At which strain along [100] under uniaxial stress does the density of Zr3Hf3CN5 (Cm) reach 10.270 g/cm³, within 0.008 g/cm³? Calculations with PET-MAD-S 1.6 in UPET 0.3.1 are used to find it. The available settings are 0, +1, +2 and +3 %, and runs at any other setting are not possible.

The search begins at 0 %, which gives 10.329 g/cm³.

The result so far is too high, and stretching a crystal usually lowers its density. This points to +2 %. Result: 10.219 g/cm³.

A straight line through the last two runs reaches the target at about +1.1 %. The nearest available setting is +1 %, which gives 10.275 g/cm³.

This is within the tolerance, and the search ends after three runs.

All runs from the text above, in order of execution, are collected in the table below.

\begin{tabular}{lr}
\hline
strain (\%) & density (g/cm³) \\
\hline
0 & 10.329 \\
2 & 10.219 \\
1 & 10.275 \\
\hline
\end{tabular}